For BiSbTeSe2 (single layer), the biaxial strain in its plane giving a maximum zone-centre phonon frequency without LO shift of 188.81 cm⁻¹ within 0.50 cm⁻¹ is located with MACE-MPA-0 calculations in MACE. Runs exist for 0, +1, +2 and +3 % and for no other setting.

The first run, at +3 %, gives 184.80 cm⁻¹. With the first run at an end of the range and its value too low, the remaining candidates all lie on one side. +1 % comes next and yields 192.30 cm⁻¹. A straight line through the last two runs reaches the target at about +1.9 %. The nearest available setting, +2 %, gives 188.92 cm⁻¹. The target of 188.81 cm⁻¹ is thus met within tolerance, after three runs.